I am looking for the pressure at which the Young's modulus of PdO (P4_2/mmc) comes to 95.4 GPa (within 1.0 GPa), using PBEsol in VASP 6.6.1. My runs are restricted to 0, 5, 10 and 15 GPa.

My first calculation was at 15 GPa. The result is 80.5 GPa.

First run: extreme setting, value too low. Remaining settings lie on one side. Run at 5 GPa gives 95.1 GPa. That is close enough to the target of 95.4 GPa, and the search ends here.